# Adjusting thickness of a film with (11-20) faces to reach a specified mean nearest-neighbour distance in TaP (WC type)

At which thickness of a film with (11-20) faces does the mean nearest-neighbour distance of TaP (WC type) reach 2.4979 Å, within 0.0005 Å? Calculations with MACE-MPA-0 in MACE 0.3.16 are used to find it. Calculations are limited to 6.6, 8.3, 10 and 11.6 Å.

The first run, at 8.3 Å, gives 2.5059 Å. Too high. To find the direction, a second run follows at 10 Å, giving 2.5060 Å. Wrong direction. The next run, at 6.6 Å, lies on the opposite side and yields 2.4976 Å. That meets the target of 2.4979 Å. Search complete.

The runs are summarized below in the order in which they were performed.

```
thickness (Å)  mean nearest-neighbour distance (Å)
8.3                                         2.5059
10                                          2.5060
6.6                                         2.4976
```